Calculations with PBE+U in VASP were made one candidate at a time to find which of 13 crystals that contain tin had a formation energy of −1.77 eV/atom, with a tolerance of 0.07 eV/atom.

Earlier calculations had already given the volume per atom for every candidate. These values are collected below.

| candidate | volume per atom (Å³) |
|---|---|
| CaMn2SnO6 (Amm2) | 11.6 |
| MnAg2SnO4 (Pc) | 16.2 |
| EuAg2Sn3Sb (Pnma) | 26.3 |
| TiMn4SnO8 (I-4m2) | 12.4 |
| Li4Eu3TmSn4 (P6_3mc) | 26.3 |
| Mn2Sn4Sb2O13 (Imm2) | 13.3 |
| Co7SnO12 (R-3) | 9.2 |
| Co6SnO8 (I4/mmm) | 13.8 |
| EuHgSnS4 (Pnn2) | 26.8 |
| SrCr2SnO6 (Amm2) | 11.9 |
| Mn2Sn2O7 (Fd-3m) | 12.2 |
| GdPt2Sn2 (P4/nmm) | 22.5 |
| Ni2Sn2O7 (Fd-3m) | 10.8 |

The selection was guided by earlier results for crystals that contain tin, in which the formation energy was mostly higher where the volume per atom was larger.

For CaMn2SnO6, the first candidate, the formation energy was −2.10 eV/atom. The result fell short of the target, and a candidate with a larger volume per atom was chosen, Co6SnO8 at 13.8 Å³. This gave −1.28 eV/atom. By a linear estimate through the last two results, the target lay at a volume per atom of about 12.5 Å³. Of those not yet calculated, TiMn4SnO8, at 12.4 Å³, came closest. It gave −2.34 eV/atom. A straight line through the last two results put the target at a volume per atom of about 13.2 Å³. Of the candidates left, Mn2Sn4Sb2O13 came nearest, at 13.3 Å³, and it gave −1.75 eV/atom. This crystal was therefore the one sought, and the search ended after four runs.